Here the question is which of 12 crystals that contain oxygen reaches an energy of the first bright exciton of 6.920 eV, within 0.100 eV. The candidates are calculated with G0W0+BSE in VASP, one at a time. Before these calculations, the structures had been relaxed with another method, r2SCAN.

For each candidate we already know the mean atomic mass, as the following table shows.

| candidate | mean atomic mass (u) |
|---|---|
| SrWO4 (I4_1/a) | 56 |
| Ca2MgO3 (P-3m1) | 25 |
| ZrSiO4 (I4_1/amd) | 31 |
| MgTa2O6 (C2/m) | 54 |
| CaMgC2O6 (R-3) | 18 |
| Cd2BiSbO6 (R3) | 65 |
| Zr2SiGeO8 (I-4m2) | 34 |
| ZrAl2PbO6 (R32) | 45 |
| Li8GeSnO8 (Amm2) | 21 |
| CaWO4 (I4_1/a) | 48 |
| BaWO4 (I4_1/a) | 64 |
| CaZnC2O6 (R-3) | 23 |

Since earlier results for crystals that contain oxygen show that a higher mean atomic mass mostly goes with a lower energy of the first bright exciton, we can use the mean atomic mass to guide the choice. The search starts with Li8GeSnO8, which gives 5.040 eV. That is too low, so the next candidate should have a lower mean atomic mass: CaMgC2O6, at 18 u. It gives 6.908 eV. Since the result lies within the tolerance of the target, this is the crystal we were searching for.